This search fixes the biaxial strain in the (0001) plane for which Mg2ZnO3 (P-3m1) reaches a strain normal to the plane of −0.64 %, give or take 0.10 %. Calculations: MACE-MPA-0, MACE. We can run the calculations only at -2.4, -1.2, +1.2 and +2.4 %.

We start at −1.2 % and get 0.62 %. The current value is too high. Because a crystal that is stretched in a plane usually gets thinner across it, the search continues with +2.4 % and gets −1.25 %. We fit a straight line to the last two runs, which hits the target near +1.2 %. The run at +1.2 %, closest to that, gives −0.63 %. That lies close enough to −0.64 %, and the search ends after three runs.